At which share of S replaced by Se does the electronic permittivity of Li3PS4 (I-42m) come to 5.36, within 0.05? This is determined from LDA calculations carried out in the unnamed plane-wave code. The set of settings at which runs are possible is limited to 0, 25, 50, 75 and 100 %.

A first calculation at 25 % gives 4.79. This is too low, and a single run does not show in which direction to move. A second run is therefore made at 0 %, giving 4.51. A linear estimate from the last two runs gives about 76 %. Since 75 % is the nearest available setting, it is used next, yielding 5.38. This value meets the target of 5.36 within the tolerance, and no further run is needed.